One of 9 films with (010) faces is to be found whose ionisation energy is 5.27 eV, to within 0.07 eV. HSE06@PBE calculations in GPAW treat one candidate at a time. Structures had been relaxed with PBE before these calculations.

Table: band gap for each candidate, from earlier calculations.

| candidate | crystal structure | film | band gap (eV) |
|---|---|---|---|
| Si3Ge(010) | Imm2 | 6.4 Å, H-capped | 1.55 |
| Cs4RbF5(010) | C2/m | 4.3 Å | 6.25 |
| AlGa2As2P(010) | Imm2 | 8.0 Å | 1.80 |
| HfSiO4(010) | Cmmm | 6.6 Å | 3.97 |
| NaAlO2(010) | Pna2_1 | 3.5 Å | 4.19 |
| AlGa5P6(010) | Cm | 5.8 Å | 1.15 |
| Al2GaAs3(010) | – | 12 Å, As at the surface | 1.70 |
| AlGa2SbAs2(010) | Cm | 6.3 Å | 0.81 |
| Ge2TeS(010) | Cm | 6.0 Å | 1.25 |

The choice uses a trend from earlier results for films with (010) faces: where the band gap is larger, the ionisation energy is mostly higher.

The search starts with AlGa5P6(010), which gives 5.96 eV. The value exceeds the target, so the choice moves to a smaller band gap. AlGa2SbAs2(010) (0.81 eV) gives 5.30 eV. This is the crystal sought, and the search stops here after two runs.